Here I look among 17 crystals of four elements for one with an effective electron mass of 1.068 mₑ within 0.060 mₑ, calculating each candidate in turn with r2SCAN in VASP 6.6.1.

Here is the minimum direct gap of each candidate as known from earlier calculations.

| candidate | structure | minimum direct gap (eV) |
|---|---|---|
| AlInCu2Te4 | I-4 | 0.959 |
| CsLuC2O6 | C2/c | 5.246 |
| La2LuAl3O9 | P-3m1 | 4.144 |
| LiTiAlPd | F-43m | 1.314 |
| MgCdHg2S4 | Pmm2 | 1.048 |
| BaHfGa2O6 | P4/mmm | 2.957 |
| Rb2Li2Br2O | I4/mmm | 2.514 |
| CsLuTi2O6 | Amm2 | 3.393 |
| InAu2BiO4 | P-3m1 | 1.692 |
| ZnCd2Te2Se | I-4m2 | 1.073 |
| Ga2B3P2N3 | Cm | 2.255 |
| LaYAl2O6 | Imm2 | 4.672 |
| Mg6TeSO12 | R-3 | 3.865 |
| Ag6SbPSe6 | R3 | 1.508 |
| Y4AlGaN6 | Cm | 2.389 |
| Li3LaAsP | P3m1 | 1.235 |
| Ba2WTeO8 | I-4 | 3.843 |

Earlier results for crystals of four elements show that those with a larger minimum direct gap mostly have a larger effective electron mass. I use this to choose the next candidate.

My first choice is Y4AlGaN6, which gives 0.308 mₑ.

Since that falls short, I pick La2LuAl3O9, with the larger minimum direct gap of 4.144 eV. Its result is 0.521 mₑ.

The result is below the target. Next I try CsLuC2O6, whose minimum direct gap is larger (5.246 eV), and obtain 1.057 mₑ.

That matches the target of 1.068 mₑ within the tolerance, so I stop here.